Which of 9 crystals that contain gallium reaches a bulk modulus of 191.11 GPa within 5.00 GPa? I address this with MACE-MPA-0+D3(BJ) calculations in MACE, one candidate after another.

Earlier calculations give the mean nearest-neighbour distance for each candidate, as summarised below.

| candidate | mean nearest-neighbour distance (Å) |
|---|---|
| Ga2In6Te3Se5 (Pm) | 2.6470 |
| GaAlSb2 (Cm) | 2.6505 |
| GaB3N4 (P-43m) | 1.6418 |
| AlGaSe3 (R32) | 2.5130 |
| MgGa2In2CdO8 (Pm) | 2.0195 |
| GaBiO3 (cubic perovskite) | 2.0993 |
| Al3GaIn2N6 (P31m) | 1.9352 |
| GaIn3AsP3 (Pm) | 2.4819 |
| Y2GaInS6 (P-6m2) | 2.5136 |

Earlier results for crystals that contain gallium show that those with a larger mean nearest-neighbour distance mostly have a lower bulk modulus. I use this trend to guide the choice of the next candidate. For the first candidate, GaB3N4, the calculation gives 309.10 GPa. The result exceeds the target. I therefore choose GaBiO3, whose mean nearest-neighbour distance is larger at 2.0993 Å, and obtain 192.13 GPa. This crystal is the one sought, as its value is close enough to 191.11 GPa to meet the tolerance.